Question: at which pressure does the minimum direct gap of AlGa6SbAs6 (Cm) reach 0.99 eV, within 0.02 eV? Answered by calculations with HSE06@PBE in GPAW. Before these calculations, the structures had been relaxed with PBEsol. Only the settings 0, 1, 2 and 4 GPa are available for calculation.

First result, at 1 GPa, is 1.11 eV. The result exceeds the target. To find the direction, a second run is made at 2 GPa, giving 1.22 eV. By a straight line through the last two points, the target lies at about -0.1 GPa. Next run at 0 GPa, the nearest possible setting, gives 1.00 eV. That meets the target: 0 GPa, with 1.00 eV, after three runs.